The task: among 14 crystals of space group C2, find one with a minimum direct gap of 4.17 eV, within 0.20 eV. Each candidate takes an LDA calculation in GPAW, run one after another. The structures used here come from an earlier relaxation with PBEsol, a different method. This table lists the known mean atomic mass of each candidate.

| candidate | mean atomic mass (u) |
|---|---|
| Li2Ga2TeO3 | 41 |
| ZrTiO4 | 34 |
| Ti2GeO6 | 29 |
| Si2GeO6 | 25 |
| Zn2BeHgTe4 | 106 |
| GeC3O8 | 20 |
| HfTi2O6 | 41 |
| Al2GaIn2Sb5 | 96 |
| ZrSnO4 | 46 |
| Si3GeO8 | 24 |
| PtSn3Se2S6 | 75 |
| TiGeO4 | 31 |
| Nb2ZnCdS7 | 53 |
| CdHgSnSe2S2 | 93 |

Among crystals of space group C2, a higher mean atomic mass mostly goes with a smaller minimum direct gap, according to earlier results. This helps us choose. Candidate one is Li2Ga2TeO3, and its minimum direct gap is 1.84 eV. This lies below the target. A crystal with a lower mean atomic mass comes next, namely GeC3O8 (20 u), and the result is 4.14 eV. That matches 4.17 eV closely enough, and we have found our crystal.